At what pressure does the mean nearest-neighbour distance of WSi2 (I4/mmm) reach 2.6009 Å, within 0.0008 Å? Calculations with PBE in CP2K answer this. Runs are possible only at 0, 1.5, 3, 4.5 and 6 GPa.

The first setting tried is 1.5 GPa. It yields 2.6067 Å. The value so far is too high. Since pressure usually brings the atoms closer together, the next setting is 4.5 GPa. It gives 2.5988 Å. The linear estimate from the last two runs is about 3.7 GPa. We take 3 GPa, the nearest available, and obtain 2.6027 Å. The search ends without a match. The target, 2.6009 Å, lies between the results for 3 GPa and 4.5 GPa, and both miss the tolerance. Closest: 3 GPa, giving 2.6027 Å. Linear interpolation puts the target near 3.7 GPa.